## A crystal with the chosen minimum direct gap among crystals of space group Imm2

This entry searches 13 crystals of space group Imm2 for one with a minimum direct gap of 0.35 eV, allowing 0.05 eV. I calculate candidates in turn with LDA, using CP2K. The following table shows the volume per atom of the candidates, as obtained in earlier calculations.

```
candidate   volume per atom (Å³)
GaInBP3                    18.13
Cd2HgS3                    24.52
Ga3AsP2                    20.50
Ga5AsP4                    20.18
In3AsP2                    25.77
AlB3P4                     16.90
AlGaInAs3                  23.95
Al3AsP2                    20.74
In5AsP4                    25.42
MgHg2S3                    23.94
AlIn2AsP2                  23.93
Al2GaSb2As                 26.14
AlGa2N3                    10.86
```

Earlier results for crystals of space group Imm2 show that those with a larger volume per atom mostly have a smaller minimum direct gap. This guides the choice of the next candidate.

Starting with AlGa2N3, the minimum direct gap is 2.61 eV. That is too high, so the next candidate should have a larger volume per atom: In5AsP4, with 25.42 Å³. It gives 0.28 eV. A straight line through the last two results puts the target at a volume per atom of about 24.98 Å³. Of those left, Cd2HgS3 comes nearest (24.52 Å³). It gives 0.32 eV. So this is the crystal that fits the target of 0.35 eV. The search ends after three runs.